Ta2WN3 (P3): density against biaxial strain in the (0001) plane

This section determines, by r2SCAN calculations in VASP, the biaxial strain in the (0001) plane that brings the density of Ta2WN3 (P3) to 15.3 g/cm³ within 0.1 g/cm³. Only the settings -4.5, -3, -1.5 and 0 % can be computed.

The search begins at 0 %, where the value obtained is 14.4 g/cm³.

The setting -3 % is chosen next, since the value so far is too low and stretching a crystal usually lowers its density. The calculation at -3 % gives 15.0 g/cm³.

The linear estimate based on the last two runs is -4.5 %. At -4.5 %, the nearest setting available, the result is 15.3 g/cm³.

The deviation from 15.3 g/cm³ is within the tolerance. The search is complete after three runs.